The minimum direct gap of Sr2HfTiO6 (Amm2) as a function of biaxial strain in the (001) plane

We searched for the biaxial strain in the (001) plane that brought the minimum direct gap of Sr2HfTiO6 (Amm2) to 4.459 eV, to within 0.007 eV, using HSE06 calculations in VASP. The structures used here had first been relaxed with r2SCAN. Only a fixed set of settings was available for the simulations: -0.75, 0, +0.75 and +1.5 %.

At 0 %, the starting point, the result was 4.425 eV. Too low, and with only one point the direction was unknown. A second run at +1.5 % gave 4.313 eV. A straight line through the last two runs reached the target at about -0.46 %. The nearest available setting was -0.75 %, which gave 4.458 eV. With that, the target of 4.459 eV was met, and the search stopped.